Using PBE in GPAW, we vary the thickness of a film with (11-20) faces for MgZn3Se2S2 (P3m1) until its minimum direct gap comes to 2.871 eV, within 0.030 eV. Only the settings 4, 6, 8 and 10 Å are available for runs.

Starting at 6 Å, we get 2.405 eV. The value is below the target. Since one run gives no direction, we try 4 Å next, which gives 2.857 eV. That is within the tolerance, which ends the search after two runs.